We now ask which of 11 crystals of three elements has a maximum zone-centre phonon frequency without LO shift of 225.1 cm⁻¹, within 20.0 cm⁻¹. The maximum zone-centre phonon frequency without LO shift is calculated with PBEsol in VASP, one candidate at a time. The following table gives the volume per atom for each candidate, as obtained in earlier calculations.

<table>
<tr><th>candidate</th><th>structure</th><th>volume per atom (Å³)</th></tr>
<tr><td>Ga3AlN4</td><td>I-42m</td><td>11.1</td></tr>
<tr><td>TiNbRu6</td><td>P4/mmm</td><td>14.0</td></tr>
<tr><td>LiInCl2</td><td>P4/mmm</td><td>21.3</td></tr>
<tr><td>HfGaPd2</td><td>Heusler</td><td>15.9</td></tr>
<tr><td>Li3VO4</td><td>Pmn2_1</td><td>10.5</td></tr>
<tr><td>ZnAl6Hg</td><td>P4/mmm</td><td>16.8</td></tr>
<tr><td>ScAl2N3</td><td>I-4m2</td><td>11.7</td></tr>
<tr><td>Al2InN3</td><td>P3m1</td><td>12.1</td></tr>
<tr><td>Sc3BBi</td><td>Pm-3m</td><td>19.9</td></tr>
<tr><td>Ti4BN3</td><td>Pm-3m</td><td>9.7</td></tr>
<tr><td>TiVGe2</td><td>Pmm2</td><td>14.8</td></tr>
</table>

Earlier results for crystals of three elements show that those with a larger volume per atom mostly have a lower maximum zone-centre phonon frequency without LO shift. We use this to guide the choice of candidates. The first candidate is Sc3BBi, and its maximum zone-centre phonon frequency without LO shift comes out as 516.9 cm⁻¹. This is too high, so we turn to a crystal with a larger volume per atom: LiInCl2, whose volume per atom is 21.3 Å³. It gives 219.3 cm⁻¹. This crystal is the one we were looking for, so the search ends here.